The pressure at which the mean nearest-neighbour distance of TaMoP2Cl2 (P-6m2) reaches 2.473 Å, within 0.001 Å, is sought by calculations with PBE+D3(BJ) in VASP. No settings other than 0, 1, 2 and 4 GPa can be used for runs.

At 0 GPa, a value of 2.490 Å is obtained in the first run. The value obtained so far is too high. Since pressure usually brings the atoms closer together, 2 GPa was run next, and 2.480 Å was obtained. By linear estimate, the target should be reached at about 3.4 GPa. The next run is therefore made at 4 GPa, which gives 2.472 Å. The result is close enough to 2.473 Å, so the search is ended. In total, three runs were made.